We search 12 crystals of space group Cm for a band gap of 5.3 eV, within 0.1 eV. Each candidate is calculated in turn with G0W0@PBE in VASP. Before these calculations, all structures had been relaxed with r2SCAN.

We already have the mean atomic mass for every candidate, as follows.

| candidate | mean atomic mass (u) |
|---|---|
| AlInAsP | 61.92 |
| In3AsP2 | 80.22 |
| Al2InSb2As | 81.20 |
| Ga2In2AsP3 | 67.12 |
| Ga3As2P | 65.00 |
| Tl3AsSeS2 | 118.74 |
| Al2Ga4SbAs3P2 | 61.78 |
| AlGa2InP4 | 50.64 |
| Pb4TeSO10 | 71.78 |
| AlIn3SbAsP2 | 78.76 |
| Al5GaSbAs3P2 | 51.09 |
| KPTeH2O3 | 30.96 |

For crystals of space group Cm, a higher mean atomic mass mostly goes with a smaller band gap. The choice of candidate follows this. A first calculation on Al2Ga4SbAs3P2 gives 1.2 eV. The result falls short of the target. We move to AlGa2InP4, with a lower mean atomic mass of 50.64 u, and get 2.0 eV. Too low. Next is KPTeH2O3, whose mean atomic mass is lower at 30.96 u. The result is 5.4 eV. This is the crystal sought. The search ends after three runs.